At which strain along [001] under uniaxial stress does LiC (Immm) reach a band gap of 3.18 eV, to within 0.01 eV? This is settled by PBEsol calculations run in CP2K. The geometries used here come from an earlier relaxation with PBE. Runs can be done at -1.5, 0, +1.5 and +3 % only.

Starting point 0 % yields 3.27 eV. Above target so far. To find out which way to go, the next run is at +1.5 % and gives 3.22 eV. A straight line through the last two runs reaches the target near +2.7 %. The nearest available setting is +3 %, which gives 3.18 eV. This meets the tolerance. Search finished.